**Finding a crystal with a given band gap among crystals that contain indium**

The aim was to find, among 10 crystals that contain indium, one whose band gap is 0.7 eV to within 0.1 eV, calculating candidates one after another with LDA in Quantum ESPRESSO 7.5. We took structures that had already been relaxed with PBE. Below, each candidate is shown with its known mean atomic mass.

```
candidate     structure  mean atomic mass (u)
In2Ag4SnSb         Pmm2                   113
In4Cu              Ccce                   105
AlInAsP            Pmm2                    62
YScIn2N4            P-1                    52
InAuSn3              Cc                   134
GaIn2As2N          Imm2                    77
TiIn          CsCl type                    81
Mg2AlGaIn2O8         Pm                    36
AlIn3O6              R3                    47
Ga2InBiO6            R3                    56
```

The choice is guided by earlier results for crystals that contain indium, in which a higher mean atomic mass mostly came with a smaller band gap.

A first calculation for TiIn yields a band gap of 0.0 eV.

As this falls short of the target, we moved to Ga2InBiO6, a crystal with a lower mean atomic mass (56 u), which gives 1.8 eV.

The last two results, taken on a straight line, call for a mean atomic mass near 71 u, and the best match remaining, GaIn2As2N with 77 u, gives 0.0 eV.

A straight line through the last two results puts the target at a mean atomic mass of about 69 u. Of the remaining candidates, AlInAsP (62 u) comes nearest, and it gives 0.7 eV.

This is within the tolerance, so the crystal sought has been found after four runs.